### Crystals of four elements: search by minimum direct gap

Among 12 crystals of four elements, one with a minimum direct gap of 0.43 eV (tolerance 0.09 eV) is wanted. Candidates are calculated singly with AM05 in Quantum ESPRESSO. The crystal structures were relaxed beforehand with HSE06. For all candidates, the mean atomic mass is known in advance:

```
candidate  structure  mean atomic mass (u)
MgNbVO6           Cm                 29.35
SrAu2SiS4       I222                 79.74
Ca2HfTiO6     P4/mmm                 40.25
Sr2HfTiO6     P4/mmm                 49.76
Au2SiPbS4       I222                 94.68
MgVSbO6           Cm                 32.56
AlGa4P4N         R3m                 44.38
MgVPO6            Cm                 22.47
Ba2HfTiO6     P4/mmm                 59.70
MgTaVO6           Cm                 39.13
AlCdAgTe3         Cm                105.01
La2ScInO6       C2/m                 53.36
```

Previous results for crystals of four elements show mean atomic mass and minimum direct gap moving in opposite directions in most cases, with a higher mean atomic mass usually paired with a smaller minimum direct gap. This guides the selection. We start with Ba2HfTiO6. Its minimum direct gap comes out as 2.02 eV. That is too high, so a crystal with a higher mean atomic mass comes next: Au2SiPbS4, with a mean atomic mass of 94.68 u. It gives 1.57 eV. The result is above the target. We move to a higher mean atomic mass and try AlCdAgTe3 (105.01 u), which gives 0.45 eV. This crystal meets the target of 0.43 eV within tolerance, so the search stops.